## The biaxial strain in the (010) plane that gives Ti3NbO8 (Pmm2) a chosen strain normal to the plane

The target is a strain normal to the plane of -1.3 % for Ti3NbO8 (Pmm2), with a tolerance of 0.3 %. The setting varied is the biaxial strain in the (010) plane. Each run uses r2SCAN in VASP 6.6.1. The set of possible settings was limited to -2.4, -1.2, +1.2 and +2.4 %.

A first calculation at -1.2 % returns 1.4 %. The result so far is too high. It is known that a crystal that is stretched in a plane usually gets thinner across it. The next run therefore uses +1.2 %. It gives -1.3 %. The result falls within the tolerance. In total, the search took two runs.